## Tuning the density of states near the Fermi level of CuAg (R-3m) by thickness of a film with (11-20) faces

For CuAg (R-3m), the thickness of a film with (11-20) faces that gives a density of states near the Fermi level of 0.389 states/eV per atom, within 0.005 states/eV per atom, is sought with r2SCAN calculations in VASP 6.6.1. Available settings for runs: 5.5, 6.9, 8.3 and 9.6 Å, and none in between.

The first run, at 8.3 Å, gives 0.312 states/eV per atom. This is below the target. To find the direction, a second run follows at 9.6 Å, giving 0.277 states/eV per atom. That step went the wrong way. Crossing to the other side, at 5.5 Å, gives 0.386 states/eV per atom. This is within tolerance of the target, 0.389 states/eV per atom, and the search ends after three runs.